## Progress on finding the strain along [001] under uniaxial stress that gives V2CuO6 (P-1) the wanted uniaxial stress

Using PBEsol in the unnamed plane-wave code, we searched for the strain along [001] under uniaxial stress that brings the uniaxial stress of V2CuO6 (P-1) to -0.6 GPa, with a tolerance of 0.1 GPa. The calculations could only be carried out at -2, -1, +1 and +2 %, so the answer has to be read from these settings.

A first run at +2 % yielded 1.1 GPa. The value obtained so far was too high, and since more stretching needs more tensile stress, the search moved to +1 %, which gave 0.6 GPa. From a linear estimate based on the last two runs we expected the target at about -1.4 %, so we ran at -1 %, the closest setting available, and obtained -0.6 GPa. That is close enough to the target of -0.6 GPa, and no further runs were needed.